Search over biaxial strain in its plane for a specified work function of NbSe2 (single layer)

The aim is to find the biaxial strain in its plane that brings the work function of NbSe2 (single layer) to 5.656 eV, within a tolerance of 0.006 eV. The calculations are carried out with PBE in CP2K. No settings other than 0, +1.2, +2.4 and +3.6 % could be computed in this series.

At 0 %, the result was 5.529 eV. Since the first run already sat at the end of the range and fell short of the target, the only settings left to test are on the opposite side. Setting +1.2 % was taken next and gave 5.572 eV. The last two results, joined by a straight line, indicate roughly +3.5 %. At +3.6 %, the closest setting, the result was 5.653 eV. The target is thus met within the tolerance, and the search concludes.